We want a band gap of 2.07 eV for SiC (wurtzite), within 0.01 eV. The setting to change is the isotropic strain. All runs are LDA calculations in the unnamed plane-wave code. Only a fixed set of settings can be used. These are -3, -2.4, -1.8, -1.2, -0.6 and 0 %.

Our first calculation is at -3 %. It yields 1.96 eV.

The first run already sat at an end of the range and came out too low. So the search can only move in one direction. We try -1.8 % next. It gives 2.03 eV.

The linear estimate from the last two runs is about -1.11 %. The closest setting we can use is -1.2 %. There the result is 2.07 eV.

The result lies within the tolerance of the target value. We stop.